### Selecting among crystals of space group P2/m by density

We seek, among 11 crystals of space group P2/m, a crystal whose density equals 7.663 g/cm³ to within 0.100 g/cm³, calculating the density of each candidate in turn with VASP using rev-vdW-DF2.

The table below gives the mean atomic mass of each candidate, which is known beforehand.

```
candidate   mean atomic mass (u)
TiSnTe4                   112.83
VPtTe2Se2                 109.86
PtSnTe4                   137.36
MnTeS                      71.53
ZrHfTe2Se2                113.81
ZrSnTe4                   120.06
HfSnTe4                   134.60
PtReSe4                   116.20
MoSnTe4                   120.84
TaPtSe4                   115.32
NbCrSe2S2                  61.16
```

Earlier results for crystals of space group P2/m point to a common trend: where the mean atomic mass is higher, the density is mostly higher as well. This relation guided the choice of candidates.

NbCrSe2S2 is taken as the first candidate and yields 5.198 g/cm³. Because the last value is too low, VPtTe2Se2 is chosen next for its higher mean atomic mass of 109.86 u, yielding 7.728 g/cm³. As this result meets the target within the tolerance, this crystal is the one being looked for, and the search was complete after two runs.